## Searching among crystals of the CsCl type for a target elastic constant C44

Which of the 16 crystals of the CsCl type reaches an elastic constant C44 of 25.5 GPa, within 3.0 GPa? The candidates are calculated in turn with SevenNet-0, using SevenNet.

Values of the formation energy from earlier calculations are available for all candidates and are listed below.

| candidate | formation energy (eV/atom) |
|---|---|
| AlRu | -0.6909 |
| MgAg | -0.2347 |
| MgAu | -0.6194 |
| NbMo | -0.2205 |
| LiAg | -0.2212 |
| LiMg | -0.0527 |
| AlCo | -0.6373 |
| AlRh | -1.1119 |
| CuPd | -0.1321 |
| ThGd | 0.1188 |
| ZnAg | -0.0533 |
| FeRh | -0.1057 |
| AlNi | -0.6697 |
| ZrRh | -0.7435 |
| AlCu | -0.1863 |
| TiMo | -0.3661 |

In earlier results for crystals of the CsCl type, the formation energy and the elastic constant C44 mostly move in opposite directions: a higher formation energy goes with a lower elastic constant C44. This is used to select the next candidate.

1. For TiMo, taken first, the result is 30.6 GPa.
2. This is too high, so a crystal with a higher formation energy is chosen next: MgAg, with a formation energy of -0.2347 eV/atom. It gives 27.6 GPa.

The result falls within the tolerance, and the search among the crystals stops here after two runs.